Sought is the pressure at which Na2S (antifluorite) has a mean nearest-neighbour distance of 2.793 Å, within 0.010 Å. Calculations with PET-MAD-S 1.6 in UPET are used. The settings available for runs are limited to 0, 2, 4 and 8 GPa.

At 8 GPa, a value of 2.649 Å is obtained.

It is known that pressure usually brings the atoms closer together. With the current value too low, 2 GPa was therefore chosen next, and 2.761 Å was obtained.

From a straight line through the last two results, the target is expected at about 0.3 GPa. The run at 0 GPa, the nearest possible, gives 2.819 Å.

The search ends without a match. The results for 0 GPa and 2 GPa, which are adjacent settings, bracket 2.793 Å, yet both fall outside the tolerance. 0 GPa comes closest, at 2.819 Å. Linear interpolation places the target at roughly 0.9 GPa.